Which shear strain between [11-20] and [0001] brings the minimum direct gap of CdS (wurtzite) to a set value?

You vary the shear strain between [11-20] and [0001] for CdS (wurtzite) until its minimum direct gap comes to 1.522 eV within 0.005 eV. The calculations run in the unnamed plane-wave code with r2SCAN. Only the settings 0, +2.25, +4.5 and +6.75 % are available for runs.

The first run, at 0 %, gives 1.633 eV. The first value is too high, and the setting behind it already lies at the edge of the range. The remaining candidates all lie on one side, and +2.25 % comes next. It yields 1.608 eV. The direction is right and the step too small. A run at +4.5 %, further on, gives 1.568 eV. A linear estimate from the last two runs points to about +7.1 %. You take the closest setting, +6.75 %, and get 1.524 eV. With this result the search is complete.